**Finding the share of Sc replaced by Ga at which Sc2GeO5 (C2/c) reaches a given transverse speed of sound**

At which share of Sc replaced by Ga does the transverse speed of sound of Sc2GeO5 (C2/c) come to 3.881 km/s, to within 0.050 km/s? We answer this question with MACE-MPA-0 calculations in MACE. The admissible settings for a run are 0, 33.3, 41.7, 91.7 and 100 %. No other values can be treated.

A first calculation at 100 % gives a value of 3.316 km/s.

The first run was placed at one end of the range of settings, and its result came out too low. Only settings on one side are left to try, so the search moves to 41.7 %, which gives 3.611 km/s.

The change was in the right sense but too small. The next run is therefore made further on, at 33.3 %, and gives 3.705 km/s.

The last step went in the right direction but not far enough, so we go further, to 0 %. This gives 3.980 km/s.

Between the neighbouring settings 0 % and 33.3 % the result passes through the target value 3.881 km/s, but neither setting brings it within the tolerance. The best available choice is 0 %, which gives 3.980 km/s. A linear estimate between the two results places the target near 12.0 %.

All of the runs described so far are summarised below in the order of their execution.

```
share replaced (%),transverse speed of sound (km/s)
100,3.316
41.7,3.611
33.3,3.705
0,3.980
```